Finding a target minimum optical phonon frequency within crystals with the wurtzite structure

Among 10 crystals with the wurtzite structure, I search for a minimum optical phonon frequency of 86.46 cm⁻¹ within 9.00 cm⁻¹, using r2SCAN in VASP for one candidate after another. The table gives the bulk modulus of each candidate, taken from earlier calculations.

```
candidate,bulk modulus (GPa)
HgSe,49.67
HgTe,39.63
AlP,90.77
SiC,228.30
MgSe,50.43
AlN,212.13
AlAs,76.35
TaN,264.17
VN,245.67
AlSb,55.73
```

My choice was guided by earlier results for crystals with the wurtzite structure. In these, a higher bulk modulus mostly comes with a higher minimum optical phonon frequency.

The first candidate is SiC, with a minimum optical phonon frequency of 271.72 cm⁻¹. To bring the value down, I pick HgTe, with a lower bulk modulus (39.63 GPa), and get 17.06 cm⁻¹. The last two results, joined by a straight line, suggest a bulk modulus of about 91.05 GPa. I take AlP (90.77 GPa) as the nearest candidate left and get 112.57 cm⁻¹. From a straight line through the last two points, the target should lie at a bulk modulus of about 76.79 GPa. Among the remaining crystals, AlAs at 76.35 GPa is closest. It gives 77.81 cm⁻¹. This is the crystal I was looking for.